## Finding a crystal with a given change in volume per atom among indium-doped crystals

Here we search 11 indium-doped crystals for one whose change in volume per atom comes to 0.981 % within 0.100 %. Calculations with PBE in VASP 6.6.1 are run for one candidate at a time. The table below lists the distance to the site's neighbours for each candidate, taken from earlier calculations.

```
candidate   crystal structure                                                               defect  mean distance to neighbours (Å)
TaSi3C4                  P3m1                                           In-doped, cell of 32 atoms                             2.16
SiGe                     P3m1                                           In-doped, cell of 32 atoms                             2.57
SnSe2O6                  Pa-3                                           In-doped, cell of 36 atoms                             2.17
SrHfSb2Te2               P4mm                                           In-doped, cell of 24 atoms                             3.07
Cd3Se2S                 P-3m1                                           In-doped, cell of 24 atoms                             2.84
LiHgP                     R3m    In-doped, +3% biaxial strain in the (111) plane, cell of 24 atoms                             2.67
PdRuSi4                  R-3m                                           In-doped, cell of 24 atoms                             2.80
Li2CdPb               Heusler                                           In-doped, cell of 32 atoms                             3.00
ZnCdSeS                  P3m1                                           In-doped, cell of 32 atoms                             2.62
Mg8SiGe3                Pm-3m                                           In-doped, cell of 24 atoms                             2.82
CdZnS2                  P-4m2  In-doped, −1.5% biaxial strain in the (001) plane, cell of 32 atoms                             2.57
```

Earlier results for indium-doped crystals show that those with a larger distance to the site's neighbours mostly have a smaller change in volume per atom. We used this to guide our choice of candidates. We start with In-doped LiHgP. Its change in volume per atom is 0.522 %. Since we are below the target, we look for a smaller distance to the site's neighbours. For In-doped SiGe it is 2.57 Å, and the result is 1.976 %. If the result changes linearly with the distance to the site's neighbours through the last two points, the target lies at about 2.64 Å. We therefore take In-doped ZnCdSeS, whose distance to the site's neighbours of 2.62 Å is the closest left, and get 1.045 %. This crystal fulfils the target of 0.981 %. It is the one we were looking for, found after three runs.